**Search over strain along [100] under uniaxial stress for a target volume per atom of KTlO (C2/m)**

At which strain along [100] under uniaxial stress does the volume per atom of KTlO (C2/m) reach 23.57 Å³, within 0.02 Å³? r2SCAN calculations in VASP are used to find out. Calculations are available only at -0.8, 0, +0.8 and +1.6 %.

Starting from -0.8 % gives 23.37 Å³. The value so far is too low. Since stretching a crystal usually gives it more volume, the next run uses +0.8 %, which gives 23.58 Å³. The tolerance is met, and the search concludes.